The question: at which share of Ge replaced by Pb does the volume per atom of ScTaGe4 (F222) reach 19.5 Å³, within 0.4 Å³? Calculations with PET-OMAD-S in UPET answer it. Only the settings 0, 25, 50, 75 and 100 % are open to us.

The search starts at 0 %, which gives 16.5 Å³. The search starts at the edge of the range of settings. That first value is already too low. So every remaining candidate lies on one side. Next comes 50 %. The result is 20.2 Å³. The target lies between the results at 0 % and 50 %. So the next run is at 25 %, between the two. It gives 18.4 Å³. The search ends without a match. Settings 25 % and 50 % sit next to each other. Their results enclose 19.5 Å³. Neither is close enough. The best run is 50 %, giving 20.2 Å³. A linear estimate places the target at about 40 %.